A search among crystals of space group P-4m2 for a target maximum zone-centre phonon frequency without LO shift

Calculations with PBEsol in VASP are used to find, among 13 crystals of space group P-4m2, a crystal with a maximum zone-centre phonon frequency without LO shift of 476 cm⁻¹, within 20 cm⁻¹. The candidates are treated one at a time.

The following table lists the volume per atom of the candidates, taken from earlier calculations.

| candidate | volume per atom (Å³) |
|---|---|
| GaIn2As2P | 25.3 |
| Na2MgZnAs2 | 21.2 |
| GaAl3N4 | 10.7 |
| KNaZrN2 | 19.4 |
| CaZnO2 | 13.0 |
| NaCdCuTe2 | 27.6 |
| LiAgGeN2 | 11.9 |
| Al5GaP6 | 20.4 |
| ZrGeO4 | 10.6 |
| TaW7 | 16.2 |
| AlInSbP | 27.0 |
| Mg2TeS | 27.5 |
| SiC3 | 7.9 |

As earlier results for crystals of space group P-4m2 show, those with a larger volume per atom mostly have a lower maximum zone-centre phonon frequency without LO shift, and this relationship informs the order in which candidates are examined.

1. As the first candidate, Mg2TeS is calculated, yielding a maximum zone-centre phonon frequency without LO shift of 304 cm⁻¹.
2. To raise the result, a candidate with a smaller volume per atom is selected, namely Na2MgZnAs2 (21.2 Å³). It yields 306 cm⁻¹.
3. This value is too low, so a crystal with a smaller volume per atom is considered next: TaW7, whose volume per atom is 16.2 Å³. It gives 265 cm⁻¹.
4. This departs from the rule of thumb: the result for TaW7 lies further from the target, so factors other than the volume per atom must also play a part. Since the result falls short of the target, the next candidate is chosen with a smaller volume per atom. This is ZrGeO4, with a volume per atom of 10.6 Å³, and its calculation yields 704 cm⁻¹.
5. The straight line defined by the last two results reaches the target at a volume per atom of approximately 13.5 Å³. The next calculation is therefore made for CaZnO2, whose volume per atom of 13.0 Å³ is closest, and gives 488 cm⁻¹.

This crystal is therefore the one that was sought, and the search ends after five runs.